**Finding a crystal with the right minimum direct gap among crystals that contain tellurium**

Among 10 crystals that contain tellurium, we are looking for one with a minimum direct gap of 0.47 eV, within 0.04 eV. We compute the minimum direct gap for one crystal after another, using revPBE in GPAW.

Earlier calculations give us the volume per atom of every candidate, as listed here:

| candidate | volume per atom (Å³) |
|---|---|
| Pb2TeSe (P3m1) | 42.48 |
| PbTe (rock salt) | 36.18 |
| Y2MgTe4 (P-6m2) | 41.69 |
| Cd2TeSe (P-4m2) | 33.65 |
| SnPbTeSe (R3m) | 32.58 |
| Pb2TeSe (R-3m) | 33.33 |
| MgTe (wurtzite) | 35.32 |
| Cd2TeSe (P3m1) | 33.71 |
| Zn2TeSe (P3m1) | 27.20 |
| LiInTe2 (P-4m2) | 34.99 |

Among crystals that contain tellurium, earlier results show that a larger volume per atom mostly comes with a larger minimum direct gap. This guides which candidate we try next.

Our first choice is Y2MgTe4, and we get 1.22 eV. The result exceeds the target, so a smaller volume per atom is needed. PbTe has 36.18 Å³ and gives 0.88 eV. The result exceeds the target. The next choice, Pb2TeSe (R-3m), has a smaller volume per atom of 33.33 Å³ and gives 0.70 eV. Too high. SnPbTeSe, whose volume per atom is 32.58 Å³, is smaller in volume per atom and gives 0.45 eV. This is the one, so we stop the search here.